### Search over biaxial strain in the (001) plane for a target minimum direct gap in PbS (rock salt)

We have been determining, by calculation with PBEsol in VASP, which biaxial strain in the (001) plane gives PbS (rock salt) a minimum direct gap of 0.20 eV to within 0.01 eV. The set of settings we were able to run comprises 0, +1.2, +2.4 and +3.6 % and nothing else.

The first run, at +3.6 %, gave 0.38 eV. Since the first result was too high and had come from a setting at the edge of the range, every remaining candidate lay on a single side of it. The search moved to +2.4 %, and this run gave 0.33 eV. Drawing a straight line through the two most recent results puts the target near −0.7 %. We therefore chose 0 %, which is as close as the settings allow, and found 0.20 eV. Since this is within the tolerance, the search was complete.